At which strain along [1-100] under uniaxial stress does the volume per atom of Ga3InSe3S (P3m1) reach 25.138 Å³, within 0.030 Å³? Calculations with PBE+D3(BJ) in VASP answer this. Each run must use one of the following settings: 0, +1.5, +3 and +4.5 %.

The first run, at +4.5 %, gives 25.291 Å³. The current value is too high. Since stretching a crystal usually gives it more volume, the next run uses +1.5 %, which gives 24.941 Å³. From a straight line through the last two results, the target lies near +3.2 %. At +3 %, the closest available setting, the result is 25.121 Å³. This meets the target 25.138 Å³ within the tolerance. The search ends here, after three runs.